## Search among crystals of four elements for a target mean nearest-neighbour distance

The question was which of 11 crystals of four elements has a mean nearest-neighbour distance of 2.496 Å, within 0.020 Å. We calculated the mean nearest-neighbour distance for one candidate at a time with PBE in VASP. Each candidate's mean atomic mass was available before the search:

| candidate | structure | mean atomic mass (u) |
|---|---|---|
| TiCo2RuSi4 | R-3m | 47.4 |
| ZrHf2NbN4 | P2/m | 74.6 |
| LuNbPb2O6 | P4/mmm | 77.8 |
| HfTiCN | P4/mmm | 63.1 |
| Mg2Zn3Cd2O7 | R3m | 41.5 |
| YTaSi2O8 | I-4m2 | 37.8 |
| Cu6PdRuN2 | P4/mmm | 61.7 |
| Al3Ga2InN6 | P31m | 34.9 |
| CdCu2SnSe4 | I-42m | 84.3 |
| Cu2GeSnO6 | R3 | 41.4 |
| BaLaScO4 | I4mm | 55.0 |

For crystals of four elements, earlier results indicated that the mean nearest-neighbour distance is mostly larger where the mean atomic mass is higher. The choice was guided by this.

For Cu6PdRuN2, the first candidate, the result was 2.103 Å. The value was below the target. We moved to a higher mean atomic mass and took LuNbPb2O6 (77.8 u), which gave 2.199 Å. This was too low, so a crystal with a higher mean atomic mass came next: CdCu2SnSe4, whose mean atomic mass is 84.3 u. It gave 2.499 Å. This crystal met 2.496 Å, which ended the search after three runs.